This part of the data set asks at which biaxial strain in the (001) plane the minimum direct gap of ZrHfO4 (Pmmn) reaches 4.390 eV, within 0.010 eV. The answer comes from calculations with PBEsol in VASP. The data set contains runs for -3, -2, -1 and 0 %, and for no other settings.

The search starts at 0 %, where the result is 4.183 eV.
The first run used a setting at one end of the available range, and its value came out too low. Only settings on one side of it remain, so the next run uses -2 %. It gives 4.323 eV.
From a straight line through the last two points, the target lies at about -3.0 %. The run at -3 %, which is closest to that, gives 4.394 eV.
This meets the target of 4.390 eV within the tolerance. The search took three runs in total.